Which of these 9 crystals that contain arsenic reaches an effective hole mass of 0.119 mₑ (within 0.020 mₑ)? We check one candidate after another with PBEsol calculations in Quantum ESPRESSO.

The table below lists the band gap for each candidate, as found in earlier calculations.

| candidate | structure | band gap (eV) |
|---|---|---|
| AlGa2InAs4 | P-4m2 | 0.374 |
| Al3In2As4P | Imm2 | 0.980 |
| Rb2KAsF6 | Fm-3m | 4.506 |
| SiGeAs2O | P2_1 | 0.630 |
| KMg4As2P | P4/mmm | 1.044 |
| Mg3As2 | Pn-3m | 0.588 |
| Al4GaSb2As3 | I-4m2 | 0.657 |
| Al3Ga2As2P3 | Cm | 1.323 |
| Al4In3As4P3 | R3m | 0.774 |

Among crystals that contain arsenic, a larger band gap has mostly gone together with a larger effective hole mass in earlier results, which helps guide the choice here. First up is KMg4As2P, with an effective hole mass of 0.585 mₑ. Too high, so the next candidate should have a smaller band gap. We take AlGa2InAs4 (0.374 eV) and get 0.074 mₑ. From the last two results, a straight line suggests a band gap of about 0.433 eV. Among the remaining crystals, Mg3As2 with 0.588 eV is closest. It gives 0.488 mₑ. We stopped here without a match. Going by the results so far and the rule we searched with, the crystal we want should have a band gap between 0.374 eV and 0.588 eV, but none of the untried candidates falls in that range. The closest we got was AlGa2InAs4, at 0.074 mₑ.